For Si2GeSnC2 (Imm2), the aim is a mean nearest-neighbour distance of 2.0740 Å, within 0.0005 Å. The question is what strain along [010] under uniaxial stress gets there, and MACE-MPA-0 calculations in MACE 0.3.16 answer it. The search is confined to -0.5, 0, +0.5 and +1 %, as these are the only settings at which runs can be made.

The search opens at -0.5 %, with a result of 2.0706 Å.
The result so far is too low, and physics points the way: stretching a crystal usually moves its atoms apart. Moving accordingly to 0 % gives 2.0737 Å.
This lands close enough to the target of 2.0740 Å, and the search stops there.